Locating a crystal of required minimum direct gap among crystals of four elements

Among 14 crystals of four elements we look for a crystal whose minimum direct gap is 0.580 eV to within 0.090 eV. Each candidate is calculated separately with PBE, using Quantum ESPRESSO.

The formation energy of each candidate is known from earlier calculations and is listed below.

\begin{tabular}{lrr}
\hline
candidate & structure & formation energy (eV/atom) \\
\hline
YSc3AlN5 & R3m & -1.65 \\
ScAl5WO12 & P1 & -2.77 \\
Y6GaInN8 & C2/m & -1.22 \\
Ca2NbAlO6 & P4/mmm & -2.91 \\
Zn7HgSe4S4 & Pm & -0.66 \\
Mg2ZnHgTe4 & R3m & -0.57 \\
RbGaSiO4 & P6\_3 & -2.30 \\
La2ScGaO6 & P4/mmm & -2.95 \\
SrCaTi2O6 & Amm2 & -3.12 \\
Ca2ScVO6 & I4/m & -2.93 \\
SrTi2PbO6 & Amm2 & -2.72 \\
Na6IClO2 & P4/mmm & -1.37 \\
TiSnPb2O6 & R3m & -1.82 \\
MgZn2HgS4 & P3m1 & -0.78 \\
\hline
\end{tabular}

For crystals of four elements, earlier results suggest that a higher formation energy usually comes with a smaller minimum direct gap, so the choice follows that trend.

The first candidate is SrCaTi2O6. Its minimum direct gap comes out as 2.530 eV. This is too high, so a crystal with a higher formation energy is taken next: Y6GaInN8, with -1.22 eV/atom. It gives 0.963 eV. Linear estimate from the last two results: the target should lie at a formation energy near -0.76 eV/atom. The closest remaining candidate is MgZn2HgS4, with -0.78 eV/atom. Its result is 0.965 eV. Against the rule of thumb, MgZn2HgS4 lies further from the target than the previous candidate. Factors other than the formation energy also play a part. The search continues. Since the value exceeds the target, we turn to a crystal with a higher formation energy, Mg2ZnHgTe4 (-0.57 eV/atom). Its result is 0.566 eV. Its result lies within the tolerance, so this is the crystal that was looked for.